This section seeks, among 13 single layers, a crystal whose work function equals 5.276 eV to within 0.040 eV, with each candidate calculated in turn using PBEsol as implemented in GPAW 26.7.0. The table below gives the mean nearest-neighbour distance of the candidates, taken from earlier calculations.

```
candidate     mean nearest-neighbour distance (Å)
TaAlTe2Se2                                 2.6099
NbSn2Te4SeS                                2.6788
SbTe2                                      2.9658
Ta3SnSe8                                   2.5978
VPtSe2S2                                   2.4141
Zr2Ti2Te7Se                                2.7081
Cd2TeSe                                    2.7905
Ti4SeS7                                    2.4088
TiWSe2S2                                   2.4411
GaSbTe3                                    2.8685
NbW3Te2Se4S2                               2.5000
TaPtSeS3                                   2.4169
MoSnSe2S2                                  2.4682
```

The choice of candidates is guided by earlier results for single layers, in which the work function is mostly smaller where the mean nearest-neighbour distance is larger. The search begins with Ta3SnSe8, whose work function comes out as 4.966 eV. Since this is too low, a crystal with a smaller mean nearest-neighbour distance is taken next: VPtSe2S2, with a mean nearest-neighbour distance of 2.4141 Å, which gives 5.338 eV. A straight line through the last two results puts the target at a mean nearest-neighbour distance of about 2.4447 Å. Among the remaining candidates, TiWSe2S2 comes nearest, with 2.4411 Å, and it gives 5.698 eV. The result for TiWSe2S2 moved away from the target, contrary to the rule of thumb, which shows that the mean nearest-neighbour distance is not all that counts. The search nevertheless continues. Because the value exceeds the target, NbW3Te2Se4S2 is tried next, since its mean nearest-neighbour distance of 2.5000 Å is larger. It returns 5.297 eV. This crystal is therefore the one that was sought, and the search ends here.